Calculations with HSE06 in VASP are used to identify the pressure that brings the minimum direct gap of Cu2ZnSnS4 (I-4) to 1.726 eV, within 0.020 eV. For this purpose, computations are limited to the values 0, 4, 8 and 16 GPa.

The search begins at 0 GPa, where the result is 1.485 eV. A result below the target at the outermost setting leaves only one direction open for the search. The calculation proceeds to 4 GPa, which gives 1.608 eV. A linear estimate based on the last two results places the target near 7.8 GPa. The run is therefore made at 8 GPa, the closest available setting, and yields 1.719 eV. The value falls within the accepted tolerance, which brings the search to an end after three runs.